# Searching among crystals that contain copper for a given maximum zone-centre phonon frequency without LO shift

The search looks among 13 crystals that contain copper for one with a maximum zone-centre phonon frequency without LO shift of 233.03 cm⁻¹, to within 8.00 cm⁻¹. Candidates are calculated one after the other with PET-OMat-S in UPET. The following values of mean nearest-neighbour distance come from earlier calculations on the candidates.

| candidate | mean nearest-neighbour distance (Å) |
|---|---|
| CoCuSb4 (Fdd2) | 2.5521 |
| Al3CuAs2S2 (P-4m2) | 2.3759 |
| NiCu4AgSn2 (R3m) | 2.6089 |
| CoCu2AuP2 (Pmn2_1) | 2.2890 |
| Ta7Cu6 (R-3m) | 2.5936 |
| CuAgSnBi (P3m1) | 2.7317 |
| TiCu2Mo (Pmmm) | 2.6099 |
| CoNiCu (Imm2) | 2.4865 |
| NiCu3Se2S2 (Cmm2) | 2.2772 |
| Co2Cu (C2/m) | 2.4511 |
| CuAgSn (half-Heusler) | 2.6805 |
| Al4CoCu3 (P3m1) | 2.5679 |
| Al6Ni2CuPt (P3m1) | 2.4320 |

For crystals that contain copper, earlier results suggest that the maximum zone-centre phonon frequency without LO shift is mostly lower where the mean nearest-neighbour distance is larger. The choice of candidates follows this trend.

Starting with Al3CuAs2S2, the maximum zone-centre phonon frequency without LO shift comes out at 423.20 cm⁻¹. Too high, so CuAgSn is tried next, with a larger mean nearest-neighbour distance of 2.6805 Å. Its result is 172.34 cm⁻¹. On a straight line through the two latest results, the target corresponds to a mean nearest-neighbour distance near 2.6068 Å. Next is NiCu4AgSn2, the closest of those left at 2.6089 Å. It gives 192.65 cm⁻¹. A straight line through the last two results puts the target at a mean nearest-neighbour distance of about 2.4665 Å. Among the crystals left, Co2Cu comes nearest, at 2.4511 Å, and gives 278.17 cm⁻¹. Joining the last two results with a straight line points to a mean nearest-neighbour distance of roughly 2.5344 Å. Of those left, CoCuSb4, at 2.5521 Å, is nearest. It gives 228.23 cm⁻¹. With this result the target is met, and the search among the crystals is complete.